Mean nearest-neighbour distance of Si5GeN8 (Pm) as a function of biaxial strain in the (001) plane

The target is a mean nearest-neighbour distance of 1.7531 Å for Si5GeN8 (Pm), within 0.0008 Å. To find the biaxial strain in the (001) plane that gives it, runs with PET-OMat-S in UPET were made. Runs are restricted to -1.5, -0.75, 0, +0.75 and +1.5 %, and no intermediate settings can be computed.

The first run, at 0 %, gives 1.7492 Å.
It is known that stretching a crystal usually moves its atoms apart. As the current value is too low, the next setting is +1.5 %, and it gives 1.7556 Å.
From a linear estimate through the last two runs, the target lies at about +0.91 %. The closest setting, +0.75 %, gives 1.7526 Å.
This lies within the tolerance, and the search ends here.